### Searching crystals that contain chlorine for a target Fermi velocity

Which of 10 crystals that contain chlorine reaches a Fermi velocity of 1.808 ×10⁵ m/s within 0.200 ×10⁵ m/s? I address this with PBEsol calculations in GPAW, one candidate after another.

For each candidate, earlier calculations provide the volume per atom, which I list below.

```
candidate,structure,volume per atom (Å³)
BaHfPCl,R3m,24.024
Au2AsCl,R3m,23.039
ZnCdAsCl,P-6m2,24.090
Cd2BiCl,R3m,33.718
Sn2NCl,P-4m2,20.898
Co2NCl,P3m1,12.361
Hg2PCl,P3m1,28.005
AlCuNCl,R3m,15.587
Au2SbCl,R3m,25.488
GeSnSbCl,Amm2,24.369
```

In earlier results for crystals that contain chlorine, candidates with a larger volume per atom mostly showed a higher Fermi velocity. I choose the next candidate accordingly.

I begin with Au2AsCl and find a Fermi velocity of 5.257 ×10⁵ m/s. Since the value is too high, the next candidate should have a smaller volume per atom. I take AlCuNCl (15.587 Å³), which yields 2.477 ×10⁵ m/s. The last two results, joined by a straight line, place the target at a volume per atom of roughly 13.794 Å³. I take Co2NCl, whose volume per atom of 12.361 Å³ is closest, and obtain 1.462 ×10⁵ m/s. For a target of 1.808 ×10⁵ m/s, the results so far narrow the expected volume per atom to the interval from 12.361 Å³ to 15.587 Å³. None of the untried candidates lies within this interval, and the search therefore ends without a hit. The best result, obtained for Co2NCl, was 1.462 ×10⁵ m/s.